# Matching a given formation energy among crystals that contain vanadium

The formation energy of 11 crystals that contain vanadium is calculated one candidate at a time, with MACE-MPA-0 in MACE, until one comes within 0.030 eV/atom of -0.662 eV/atom.

Values of volume per atom from earlier calculations are available for all candidates and are given below.

| candidate | structure | volume per atom (Å³) |
|---|---|---|
| Ta3NbV2N6 | P3 | 10.7 |
| ScZrTaV | Pmm2 | 19.0 |
| VGe3S8 | Immm | 19.7 |
| VPtSi | P6_3/mmc | 13.6 |
| Ti7VC4 | R3m | 13.0 |
| V3WSi8 | Immm | 13.0 |
| V3Zn8Pt | P4/mmm | 14.3 |
| TiVC | P4/nmm | 11.5 |
| VMnP2 | P-3m1 | 12.7 |
| ZrVN2 | P-6m2 | 10.4 |
| V3Co2NiSi3 | P3m1 | 13.7 |

Earlier results for crystals that contain vanadium show that a larger volume per atom mostly goes with a higher formation energy. This tendency guided the choice of candidates.

The search begins with VGe3S8, which gives -0.177 eV/atom.

Since the result is too high, V3Zn8Pt is chosen next for its smaller volume per atom of 14.3 Å³. Its calculated value is -0.095 eV/atom.

The calculation for V3Zn8Pt moved the result away from the target, in contradiction to the rule of thumb. The volume per atom alone does not decide the outcome, and further candidates are calculated. Since the result is too high, ZrVN2 is chosen next for its smaller volume per atom of 10.4 Å³. Its calculated value is -1.263 eV/atom.

A straight line through the last two results puts the target at a volume per atom of about 12.4 Å³. Of the remaining candidates, VMnP2 comes nearest, with 12.7 Å³, and gives -0.661 eV/atom.

As the result lies within the tolerance, the search ended with this crystal.